Setting the share of Sn replaced by Sb to reach a chosen density of states near the Fermi level in SiGe5Sn4 (Imm2)

At which share of Sn replaced by Sb does the density of states near the Fermi level of SiGe5Sn4 (Imm2) come to 0.126 states/eV per atom? We accept results within 0.003 states/eV per atom. The calculations use PBE in the unnamed code. The runs are limited to 0, 5, 12.5 and 25 %.

At 25 %, the first run gives 0.262 states/eV per atom.

The search started at one end of the range, and the result was too high. That leaves only the settings on one side. I chose 12.5 % for the next run. The result was 0.187 states/eV per atom.

The last two runs give a linear estimate of about 2.3 %. The nearest available setting is 0 %. It gives 0.120 states/eV per atom.

The target falls between the runs at 0 % and 12.5 %. The next run is at 5 %, in between. It gives 0.134 states/eV per atom.

The settings 0 % and 5 % are neighbours. The target of 0.126 states/eV per atom lies between their results. Neither result is within the tolerance. The closest one is 0 %, with 0.120 states/eV per atom. A straight line between the two results reaches the target at about 2.1 %.

Here are all the runs, from first to last.

| share replaced (%) | DOS within 0.4 eV of the Fermi level (states/eV per atom) |
|---|---|
| 25 | 0.262 |
| 12.5 | 0.187 |
| 0 | 0.120 |
| 5 | 0.134 |